Here I determine, with LDA calculations in Quantum ESPRESSO 7.5, the biaxial strain in the (110) plane at which LiCl (rock salt) has a density of 2.273 g/cm³ within 0.007 g/cm³. Runs were possible only at -2, -1, 0, +1 and +2 %, so the answer is limited to these settings.

Starting at 0 %, I get 2.301 g/cm³.

The last result was too high. Since stretching a crystal usually lowers its density, the target lies toward +1 %, and that run gave 2.268 g/cm³.

This falls within the tolerance, so I ended the search.

By interpolation between the runs, the value would be exactly 2.273 g/cm³ at about +0.85 %.